Using GPAW 26.7.0 with r2SCAN, we looked for the pressure at which Pb2TeS (P4/nmm) attains a volume per atom of 28.45 Å³, accepting results within 0.10 Å³. Runs are available at 0, 1.5, 3 and 4.5 GPa and at no other settings.

The first run, at 1.5 GPa, gives 29.91 Å³. The value so far is too high. Since pressure lowers the volume per atom, the next run moved to 3 GPa, which gave 29.14 Å³.

Following a straight line through the two most recent runs, we expect the target around 4.3 GPa. At 4.5 GPa, the nearest available setting, we obtain 28.46 Å³. That result lies within the tolerance, and no further runs were needed. The search took three runs in total.